## Selecting a crystal by maximum zone-centre phonon frequency without LO shift from a set of crystals of space group R3m

The task is to pick from 11 crystals of space group R3m the one whose maximum zone-centre phonon frequency without LO shift comes within 10.00 cm⁻¹ of 585.23 cm⁻¹. Calculations with SevenNet-l3i5+D3(BJ) in SevenNet are run for one candidate at a time. For each candidate, the bulk modulus has been calculated before, and we gather these values in the table below.

```
candidate   bulk modulus (GPa)
ZnAlTlO4                 150.6
KYI2F2                    30.1
AlInCdO4                 157.2
AlAsO3                   117.2
Cs2SnI3Cl3                11.9
ScZnTlO4                 134.7
ZnInTlO4                 128.6
BaSrSO                    57.2
ScZnInO4                 144.9
Ga3In2N5                 153.5
ZnGaTlO4                 147.6
```

Earlier results for crystals of space group R3m show that those with a higher bulk modulus mostly have a higher maximum zone-centre phonon frequency without LO shift, and we use this to guide the choice among the candidates.

We start with BaSrSO, for which the calculation gives 316.30 cm⁻¹. We are below the target and therefore move to a higher bulk modulus. For Ga3In2N5, at 153.5 GPa, we find 662.26 cm⁻¹. The straight line through the two latest results meets the target at a bulk modulus of about 132.1 GPa. Among the remaining crystals ScZnTlO4, with 134.7 GPa, is closest, and its result is 581.71 cm⁻¹. The result meets the condition, so this is the crystal sought, found after three runs.